## Search over biaxial strain in the (001) plane for a target volume per atom of GeSnO4 (Pmn2_1)

This section records a search for the biaxial strain in the (001) plane at which the volume per atom of GeSnO4 (Pmn2_1) equals 10.38 Å³ to within 0.01 Å³. All runs used rigid-ion Morse in LAMMPS. Calculations are possible at -2.4, -1.6, -0.8 and 0 % only, and at no other setting.

A first calculation at -0.8 % gives 10.55 Å³. The current value is too high. From physics, stretching a crystal usually gives it more volume. The next setting is therefore -1.6 %, and there the value is 10.46 Å³. Taking the last two runs and joining them by a straight line gives about -2.31 % for the target. Running -2.4 %, the closest available, gives 10.37 Å³. This is within the tolerance, so I ended the search here.

The following table repeats each run described above, in the sequence in which it was made.

```
strain (%)	volume per atom (Å³)
-0.8	10.55
-1.6	10.46
-2.4	10.37
```